The question is at which biaxial strain in the (001) plane the mean nearest-neighbour distance of Al4GaP5 (I-4m2) reaches 2.375 Å, within 0.001 Å. I approached it with PBE calculations in VASP. Please keep in mind that only -1, -0.5, 0, +0.5 and +1 % can be computed. Intermediate settings are not accessible.

At -0.5 %, the calculation gives 2.379 Å. At this point the result is too high. It is known that stretching a crystal usually moves its atoms apart, so the search moves to -1 %. This gives 2.375 Å. With the result inside the tolerance, the search stops at this point.